## Finding a target Young's modulus among crystals that contain molybdenum

Out of 9 crystals that contain molybdenum, we want one whose Young's modulus comes to 244.45 GPa, with a tolerance of 9.00 GPa. The Young's modulus is computed with PET-OMat-S in UPET 0.3.1, one candidate after another.

Earlier calculations give the volume per atom for each of the candidates, as listed below.

| candidate | volume per atom (Å³) |
|---|---|
| W5Mo3 (R32) | 16.276 |
| Zr4Fe3Mo5 (C2/m) | 16.718 |
| ZrMoSi (Fmmm) | 16.550 |
| AlCo4Mo (F-43m) | 11.789 |
| Hf3MoN4 (Cmmm) | 11.300 |
| ZrMoN2 (P-6) | 11.826 |
| Ba2CuMoSe6 (I4/m) | 26.672 |
| ZrMo2CN2 (I4/mmm) | 10.998 |
| Mo3GeSnC3 (P3m1) | 15.716 |

For crystals that contain molybdenum, earlier results suggest that the volume per atom and the Young's modulus move in opposite directions: a larger volume per atom mostly means a lower Young's modulus. The choice of candidate follows this rule. The search begins with W5Mo3. Its Young's modulus is 303.15 GPa. To bring the result down, we choose Zr4Fe3Mo5, whose volume per atom of 16.718 Å³ is larger. Its result is 122.85 GPa. Too low. We pick ZrMoSi, whose volume per atom is smaller at 16.550 Å³, and obtain 242.40 GPa. That matches the target within the tolerance, and the search ends with this crystal.